One at a time, 9 crystals that contain molybdenum are examined with PBEsol in VASP 6.6.1 to find a crystal whose formation energy comes to -1.1845 eV/atom, within 0.0500 eV/atom.

Previous calculations have established the mean nearest-neighbour distance of all the candidates, which are summarised in the table below.

```
candidate    structure  mean nearest-neighbour distance (Å)
TiPtMo6           Pm-3                               2.5357
MnMoCN           P-6m2                               2.0679
CoNi2Mo          F-43m                               2.4609
CoMo              Pmma                               2.5606
Ta2W3MoB2P2         Pm                               2.2706
ZrAlMoN3          I4mm                               2.0625
Cu2Ir2W3Mo          Pm                               2.6551
WMo3            P2_1/m                               2.6234
BaMoO4          I4_1/a                               1.9321
```

In crystals that contain molybdenum, as earlier calculations show, a larger mean nearest-neighbour distance mostly coincides with a higher formation energy. The search takes this tendency as its guide.

1. Calculated first, CoMo has a formation energy of -0.0100 eV/atom.
2. Since the value is too high, the next candidate should have a smaller mean nearest-neighbour distance. Ta2W3MoB2P2, with 2.2706 Å, gives -0.4060 eV/atom.
3. Too high, then. Moving to a smaller mean nearest-neighbour distance leads to ZrAlMoN3 (2.0625 Å), for which the calculation returns -1.1545 eV/atom.

That matches the target of -1.1845 eV/atom, so this crystal is the one being looked for.